## Search among crystals that contain germanium for a given maximum zone-centre phonon frequency without LO shift

The question here is which of 14 crystals that contain germanium has a maximum zone-centre phonon frequency without LO shift of 614 cm⁻¹, within 20 cm⁻¹. I calculated the maximum zone-centre phonon frequency without LO shift for one candidate at a time with PBE in the unnamed code. Earlier calculations give the volume per atom for every candidate, as shown below.

```
candidate	volume per atom (Å³)
SiGe11 (P3m1)	23.521
Ru2SiGe (P2_1)	13.961
Ta3SiGe4 (P-43m)	24.644
Li2CdGeSe4 (I-42m)	25.201
GeSn2C (Pmm2)	22.651
Y5Si3Ge (P6_3/mcm)	23.429
Ti2Ge3SnO9 (P4/mmm)	12.252
Hf2GeN4 (I-42d)	13.018
GeSnPbC (Pmm2)	24.416
W2Si3Ge (Amm2)	14.103
Si2Ge3Pb (Cm)	25.266
Si3Ge2SnN8 (Pm)	12.220
Si4GeSn (P3m1)	23.327
NiPdGe2 (Pmn2_1)	15.241
```

In earlier results for crystals that contain germanium, those with a larger volume per atom mostly had a lower maximum zone-centre phonon frequency without LO shift. I relied on this when choosing the next candidate.

1. A first calculation for Si4GeSn gave 457 cm⁻¹.
2. The value was too low. GeSn2C has a smaller volume per atom (22.651 Å³) and gave 615 cm⁻¹.

Its value matches the target of 614 cm⁻¹ within the tolerance, so this is the crystal I was looking for.